# Finding the right share of Mg replaced by Cd for a chosen lattice parameter a in Mg3As2 (Pn-3m)

We want the share of Mg replaced by Cd at which Mg3As2 (Pn-3m) has a lattice parameter a of 6.22 Å, to within 0.01 Å, and we find it with PET-OMat-S calculations in UPET 0.3.1. Results can be obtained for 0, 16.7, 50, 83.3 and 100 % and nothing in between.

To begin with, a run at 100 % gives 6.48 Å. The opening run sat at one end of the range of settings, and its value was too high. With only one direction left to explore, we move to 83.3 %, which produces 6.44 Å. This is closer, but not there yet. The next run goes further, to 16.7 %, and gives 6.26 Å. The linear estimate from the last two runs is about 2 %. The nearest setting to that is 0 %, and the run there gives 6.22 Å. That is close enough, and the search ends.